We search 9 crystals that contain silver for one with a mean nearest-neighbour distance of 2.8581 Å (to within 0.0400 Å), calculating candidates one by one with MACE-MPA-0 in MACE 0.3.16.

The table below gives the known mean atomic mass of every candidate.

\begin{tabular}{lrr}
\hline
candidate & structure & mean atomic mass (u) \\
\hline
Cs6CuAgO2 & P-6m2 & 100.09 \\
RbK2Cr2AgO8 & P-3m1 & 35.97 \\
LiTi4CuAg2 & P4mm & 59.71 \\
NaAlAgBS4 & I-4 & 37.11 \\
Al6NiAg3 & P-3m1 & 54.42 \\
AlAgO2 & Pna2\_1 & 41.71 \\
K3Cr2AgO8 & P-3m1 & 32.65 \\
MnAgP & P-62m & 64.59 \\
Zn2Ag & P6\_3/mmc & 79.54 \\
\hline
\end{tabular}

We are guided by a trend from earlier results for crystals that contain silver: a higher mean atomic mass mostly comes with a larger mean nearest-neighbour distance. Our first calculation, for AlAgO2, yields 1.9295 Å. The result is below the target. Next is Cs6CuAgO2, with a higher mean atomic mass of 100.09 u, giving 3.0783 Å. To bring the value down, the search moves to a lower mean atomic mass and takes Zn2Ag (79.54 u), which gives 2.6534 Å. After three runs, the search ends without a match. The results so far, together with the rule guiding the search, place the wanted mean atomic mass between 79.54 u and 100.09 u, but none of the untried candidates falls in that range. The closest result was that of Zn2Ag, at 2.6534 Å.